Looking for the right minimum direct gap among crystals of four elements

Using r2SCAN in GPAW 26.7.0, we look for a crystal with a minimum direct gap of 5.027 eV, within 0.200 eV, among 15 crystals of four elements. The candidates are calculated one by one. The table below lists the formation energy for each candidate, taken from earlier calculations.

```json
[
  {"candidate": "BiSbSeO2", "structure": "Cmmm", "formation energy (eV/atom)": -0.96},
  {"candidate": "Zn2Cd3Se2S3", "structure": "Cm", "formation energy (eV/atom)": -0.84},
  {"candidate": "Ba2Na2CS", "structure": "P-6m2", "formation energy (eV/atom)": -0.27},
  {"candidate": "ScPb2BiO6", "structure": "Amm2", "formation energy (eV/atom)": -1.75},
  {"candidate": "Al2InAs2P", "structure": "Imm2", "formation energy (eV/atom)": -0.56},
  {"candidate": "Sc2InBN4", "structure": "P3m1", "formation energy (eV/atom)": -0.85},
  {"candidate": "MgSiSbAs", "structure": "I2_12_12_1", "formation energy (eV/atom)": -0.25},
  {"candidate": "Mg3Zn3Te5Se", "structure": "P3m1", "formation energy (eV/atom)": -0.82},
  {"candidate": "Al6As4PN", "structure": "Pm", "formation energy (eV/atom)": -0.65},
  {"candidate": "Y4HfSi3O14", "structure": "R-3m", "formation energy (eV/atom)": -3.45},
  {"candidate": "ZnCdSeS", "structure": "Pmc2_1", "formation energy (eV/atom)": -0.83},
  {"candidate": "Ge3Sn2Se4S", "structure": "Cm", "formation energy (eV/atom)": -0.25},
  {"candidate": "YSc2In3N6", "structure": "C2/m", "formation energy (eV/atom)": -0.99},
  {"candidate": "Mg2PbTe2Se", "structure": "Imm2", "formation energy (eV/atom)": -0.86},
  {"candidate": "CsScTl2F6", "structure": "I4/m", "formation energy (eV/atom)": -3.05}
]
```

We pick candidates with one trend in mind. In earlier results for crystals of four elements, a higher formation energy mostly came with a smaller minimum direct gap. Starting with YSc2In3N6, we get a minimum direct gap of 2.516 eV. The value is too low, so we choose CsScTl2F6, which has a lower formation energy of -3.05 eV/atom. The calculation gives 4.553 eV. We need a higher result, which points to a lower formation energy. Y4HfSi3O14, with -3.45 eV/atom, gives 5.077 eV. That meets the target of 5.027 eV within the tolerance, so this is the crystal we wanted.